A band gap of 1.53 eV, within 0.10 eV, is sought among 13 crystals that contain sulfur, calculating the candidates one by one with PBE0@PBE in GPAW. The geometries come from an earlier relaxation with PBE. Already known for each candidate is the mean atomic mass, listed as follows.

| candidate | structure | mean atomic mass (u) |
|---|---|---|
| ZnSnS3 | R3c | 56 |
| MgCd2SeS2 | P3m1 | 65 |
| GeSnTeS | Cm | 88 |
| ZnBeS2 | I-42d | 35 |
| ZrSnSe2S2 | C2 | 72 |
| MgCdS2 | P3m1 | 50 |
| Mg3Zn2CdSe3S3 | Cm | 54 |
| Pb6Te3Se2S | C2/m | 151 |
| K3S2O | P3 | 33 |
| BaPb3S2O10 | Cm | 61 |
| Ge5Te3SeS | Cm | 86 |
| WSO6 | R-3 | 39 |
| MgAl2S4 | spinel | 30 |

For crystals that contain sulfur, earlier results show that a higher mean atomic mass mostly goes with a smaller band gap, and this guides the choice.

First, Mg3Zn2CdSe3S3 is calculated, giving 3.31 eV. Since the result is too high, GeSnTeS is taken next, with its higher mean atomic mass of 88 u. It gives 1.34 eV. A straight line through the two latest results suggests a mean atomic mass near 85 u. The remaining crystal closest to it is Ge5Te3SeS (86 u), with a result of 1.47 eV. The result meets the target of 1.53 eV within the tolerance, so this is the crystal sought.